For Mn3CoNi8 (P4/mmm), I searched for the shear strain between [001] and [100] that brings the mean nearest-neighbour distance to 2.424 Å ± 0.002 Å. All runs used LDA in VASP 6.6.1. Only the settings 0, +1.12, +2.25 and +3.38 % are open to me for calculations.

At +2.25 %, the first result was 2.412 Å. The value is below the target. To find the direction, I tried 0 %, which gave 2.430 Å.

The linear estimate from the two latest runs is +0.8 %. Taking the nearest setting, +1.12 %, I obtained 2.425 Å. The result lies within the tolerance of the target, so no further runs are needed.